### Finding the biaxial strain in the (100) plane that gives Si2SnO6 (C2) a chosen density

Task: find the biaxial strain in the (100) plane that brings the density of Si2SnO6 (C2) to 3.44 g/cm³. The result may deviate by 0.01 g/cm³. We compute with PBEsol in GPAW 26.7.0. Only the following settings can be computed: -2.4, -1.2, 0, +1.2 and +2.4 %.

First run: at 0 %, the value is 3.54 g/cm³. The value so far is too high. We know that stretching a crystal usually lowers its density. The next setting is therefore +2.4 %. It gives 3.44 g/cm³. The result is close enough to 3.44 g/cm³. No further run is needed.